**Screening crystals of the Cu3Au type that contain zinc for a target lattice parameter a**

Using GPAW with PBEsol, I went through 8 crystals of the Cu3Au type that contain zinc one at a time to find one with a lattice parameter a of 3.85 Å, within 0.01 Å.

For reference, the mean atomic mass of each candidate, known beforehand:

| candidate | mean atomic mass (u) |
|---|---|
| ZnAg3 | 97.2 |
| ZnPb3 | 171.7 |
| TaZn3 | 94.3 |
| Zn3Sb | 79.5 |
| ZnPt3 | 162.7 |
| VZn3 | 61.8 |
| TiZn3 | 61.0 |
| NbZn3 | 72.3 |

Past results on crystals of the Cu3Au type that contain zinc point one way. A higher mean atomic mass usually comes with a larger lattice parameter a, and that helps decide what to try.

The first run is for TaZn3: 3.87 Å.

That's too high, so next is a crystal with a lower mean atomic mass: Zn3Sb, at 79.5 u. It gives 4.15 Å.

With Zn3Sb, the result moved off target despite its mean atomic mass. The search goes on. To bring the result down toward the target, we choose a lower mean atomic mass: TiZn3 with 61.0 u, giving 3.85 Å.

This crystal fits the target of 3.85 Å. The search ends here.